The 10 crystals that contain aluminium considered here are calculated one at a time with r2SCAN in VASP 6.6.1, until one gives a formation energy of −0.61 eV/atom within 0.10 eV/atom.

For each candidate, the mean nearest-neighbour distance has already been calculated. The values are as follows.

```
candidate             mean nearest-neighbour distance (Å)
Sc3AlN4 (Pmmm)                                     2.1664
TaNb2Al7Co2 (Cm)                                   2.6336
La2LuAlO6 (P4/mmm)                                 2.1019
Al2GaSbN2 (Cm)                                     2.0473
Al4CoPtRh2 (Cmmm)                                  2.5408
Mg3Sc2Al3InO12 (Cm)                                1.9300
AlAgTeS (P1)                                       2.4328
AlNi4Ge3 (Im-3m)                                   2.5149
Al2In4B2Sb7As (Amm2)                               2.4838
Al2Cl3F3 (Fmmm)                                    2.0003
```

Among crystals that contain aluminium, a larger mean nearest-neighbour distance has mostly gone with a higher formation energy in earlier results, and the choice is guided by this. The search begins with AlNi4Ge3, which gives −0.16 eV/atom. The value lies above the target, so AlAgTeS, whose mean nearest-neighbour distance of 2.4328 Å is smaller, is calculated next, giving −0.64 eV/atom. That result is within the tolerance, and this crystal is therefore the one sought.